Problem: which of 13 crystals that contain aluminium has a maximum zone-centre phonon frequency without LO shift of 416.46 cm⁻¹, within 20.00 cm⁻¹? We calculate the maximum zone-centre phonon frequency without LO shift one candidate at a time, with PBE in VASP.

For each candidate, the bulk modulus is known from earlier work. We list them here.

```
candidate   structure  bulk modulus (GPa)
AlGa3SbAs3       P3m1               55.43
Al2NiW        Heusler              162.11
AlInS3            R-3               81.35
AlBP2            P3m1              102.70
ScAlGaN3         I4mm              205.78
GaAl3N4            Pm              189.02
AlP          wurtzite               81.58
Al4As3P           R3m               70.88
Sc5AlN6          C2/m              202.60
AlGaBi2         P-4m2               37.46
Al2In3BN6        P31m              158.59
Al2PN          Pmc2_1              121.94
Al2InSb2As       P3m1               47.79
```

Earlier results give us a guide for crystals that contain aluminium. The bulk modulus and the maximum zone-centre phonon frequency without LO shift mostly rise together in them. So a higher bulk modulus points to a higher maximum zone-centre phonon frequency without LO shift.

The search begins with Al2InSb2As, which gives 314.35 cm⁻¹. That value is too low. A higher bulk modulus should help, so we try AlInS3 (81.35 GPa). The result is 359.03 cm⁻¹. A linear estimate from the last two results suggests a bulk modulus of about 124.49 GPa. Among those left, Al2PN is nearest, at 121.94 GPa. Its result is 644.56 cm⁻¹. A straight line through the last two results puts the target at a bulk modulus of about 89.51 GPa. Of the remaining crystals, AlP comes nearest, with 81.58 GPa. It gives 425.35 cm⁻¹. That is close enough to 416.46 cm⁻¹. This crystal is our answer.